The task is to find the strain along [0001] under uniaxial stress that brings the band gap of Cd2SiGeO6 (R3) to 1.938 eV, within 0.009 eV. Each run is a calculation with PBEsol in the unnamed plane-wave code. The calculations are limited to the settings 0, +0.8, +1.6 and +2.4 %.

At 0 %, the calculation gives 2.046 eV.

The first setting lies at the end of the range. Its value is too high. So the search continues on the one side that is left, with +1.6 %. This gives 1.933 eV.

The result agrees with the target 1.938 eV within the tolerance. We stop after two runs.

A finer estimate by interpolation puts exactly 1.938 eV at about +1.529 %.